Matching a set lattice parameter c for InS (R-3m) by varying the share of S replaced by Se

The aim is to find the share of S replaced by Se at which the lattice parameter c of InS (R-3m) reaches 25.72 Å, to within 0.03 Å. This is determined from calculations with HSE06+D3 in VASP. Calculations are available only at 0, 12.5, 62.5, 87.5 and 100 %.

The initial calculation, at 12.5 %, returns 25.05 Å. The value is below the target. One run alone does not indicate the direction, so a second is made at 87.5 %, giving 25.70 Å. The result is within the tolerance, and no further runs are needed.